Finding the strain along [001] under uniaxial stress at which BaSrTi2O6 (P4/mmm) reaches the wanted mean nearest-neighbour distance

My goal was a mean nearest-neighbour distance of 2.1525 Å for BaSrTi2O6 (P4/mmm), within 0.0007 Å, by adjusting the strain along [001] under uniaxial stress. I did the calculations in Quantum ESPRESSO at the PBE level. Of all the settings, only -0.8, 0, +0.8 and +1.6 % are open to me for runs.

My first run, at 0 %, gave 2.1434 Å.

The value so far was too low. Since stretching a crystal usually moves its atoms apart, I knew which side to go to, and the next run at +0.8 % gave 2.1479 Å.

The last two runs, joined by a straight line, point to about +1.62 %. I went with +1.6 %, the closest I could do, which gave 2.1524 Å.

This is close enough to 2.1525 Å, and the search ended with that run.